### Looking through aluminium-doped crystals for a given maximum gap near the Fermi level

Our task is to find, among 16 aluminium-doped crystals, a crystal with a maximum gap near the Fermi level of 2.110 eV, within 0.090 eV. Each candidate gets its own r2SCAN calculation in GPAW 26.7.0. Earlier calculations already give the distance to the site's neighbours of each candidate, so we list them here.

```
candidate  crystal structure                      defect  mean distance to neighbours (Å)
Si7Ge                  I-42m  Al-doped, cell of 32 atoms                            2.439
Mg3ZnO4                Pm-3m  Al-doped, cell of 32 atoms                            1.948
HfGeSn2O8               Immm  Al-doped, cell of 24 atoms                            1.962
HfGe5N8                  I-4  Al-doped, cell of 28 atoms                            1.913
SiGe                   P-3m1  Al-doped, cell of 32 atoms                            2.437
ZnHgTeS                  R3m  Al-doped, cell of 28 atoms                            2.394
Si4Ge                     Cm  Al-doped, cell of 30 atoms                            2.442
Si7Sn                   Amm2  Al-doped, cell of 32 atoms                            2.415
Si5Ge6Sn                  Pm  Al-doped, cell of 24 atoms                            2.456
SiGe5                   C2/m  Al-doped, cell of 24 atoms                            2.454
Ru4Si3Ge                  R3  Al-doped, cell of 32 atoms                            2.725
SnC              zinc blende  Al-doped, cell of 32 atoms                            2.055
Si2Ge                   P3m1  Al-doped, cell of 24 atoms                            2.438
GeC                     P3m1  Al-doped, cell of 30 atoms                            2.002
ZnCdHgTe3               P3m1  Al-doped, cell of 24 atoms                            2.664
ZnCdSe2                 P3m1  Al-doped, cell of 32 atoms                            2.472
```

Earlier results for aluminium-doped crystals show that those with a larger distance to the site's neighbours mostly have a smaller maximum gap near the Fermi level. We use that to pick which candidate to try.

Our first calculation, for Al-doped Mg3ZnO4, gives a maximum gap near the Fermi level of 2.668 eV.

Too high. We move to a larger distance to the site's neighbours and take Al-doped SnC, whose distance to the site's neighbours is 2.055 Å. It gives 1.238 eV.

If we draw a straight line through the last two points, the target sits near a distance to the site's neighbours of 1.990 Å. The closest remaining candidate is Al-doped GeC, at 2.002 Å, and it gives 2.114 eV.

That is the one we want, so we stop the search after three runs.